# AlGaIn2O6 (R3) and biaxial strain in the (0001) plane: a step-by-step search for a wanted minimum direct gap

Our question is at what biaxial strain in the (0001) plane the minimum direct gap of AlGaIn2O6 (R3) reaches 3.976 eV, allowing a tolerance of 0.020 eV. To answer it, we run calculations with HSE06@PBE in GPAW. The structures used here were not relaxed with the same method but had been relaxed beforehand with PBEsol. Only -2, -1, 0, +1 and +2 % are available as settings for the runs, and any answer must be chosen from among them.

At 0 %, the starting point of the search, the result is 3.787 eV. This is too low, but from a single run we cannot yet tell which way to go, so we make a second run at -1 %. It gives 3.891 eV. A straight line through the last two runs reaches the target at about -1.8 %. The nearest setting available is -2 %, and it gives 3.978 eV. This is close enough to 3.976 eV to count as a match, so no further runs are needed. In total we made three runs.

The following table sums up each run discussed so far, starting with the earliest.

```
strain (%)  minimum direct gap (eV)
0                             3.787
-1                            3.891
-2                            3.978
```